On the pressure required for a chosen mean nearest-neighbour distance in CaSnO3 (R3m)

The aim is to find the pressure that brings the mean nearest-neighbour distance of CaSnO3 (R3m) to 2.092 Å with a tolerance of 0.002 Å. Calculations are carried out at the CHGNet 0.3.0 level in the chgnet package. The search is restricted to the discrete settings 0, 4, 8 and 16 GPa.

The search begins at 0 GPa, where the value is 2.103 Å. The present value is too high. Because pressure usually brings the atoms closer together, the appropriate next setting is 4 GPa, and this yields 2.091 Å. Agreement with 2.092 Å is thus achieved within the tolerance, concluding the search after two runs.